Search for a given band gap in crystals of four elements

Which of 8 crystals of four elements reaches a band gap of 9.727 eV, within 0.200 eV? DD-r2SCANH calculations in the unnamed code test one candidate at a time. Relaxation of the structures was done earlier with r2SCAN, not with the method used here.

The mean atomic mass of each candidate is already known:

\begin{tabular}{lrr}
\hline
candidate & structure & mean atomic mass (u) \\
\hline
Ba2HfTiO6 & Fm-3m & 59.70 \\
K2TaNbO6 & Fm-3m & 44.80 \\
CaZnC2O6 & R-3 & 22.55 \\
CaMgC2O6 & R-3 & 18.44 \\
K2TaNbO6 & Cm & 44.80 \\
CaCdC2O6 & R-3 & 27.25 \\
Lu2ScAlO6 & C2/m & 51.79 \\
RbKNb2O6 & I4mm & 40.64 \\
\hline
\end{tabular}

Earlier results for crystals of four elements show that a higher mean atomic mass mostly goes with a smaller band gap, which guides the choice.

1. Starting with Ba2HfTiO6, the calculated band gap is 4.599 eV.
2. To go up, the next choice is CaCdC2O6, whose mean atomic mass of 27.25 u is lower. It gives 7.679 eV.
3. The result is too low. Next comes CaMgC2O6, whose mean atomic mass is lower (18.44 u). It gives 9.766 eV.

This crystal is the one the search was looking for.